We searched for the biaxial strain in the (0001) plane that gave SiC (P6_3mc) a volume per atom of 11.082 Å³, within 0.040 Å³. The calculations used PBE in VASP 6.6.1. We could run the calculations at 0, +1.5, +3 and +4.5 % and at no other settings.

At 0 %, the first run gave 10.495 Å³.

We had a value that was too low. The physics was clear: stretching a crystal usually gives it more volume. So +3 % came next. Its result was 11.076 Å³.

That met the tolerance. The search was over after two runs.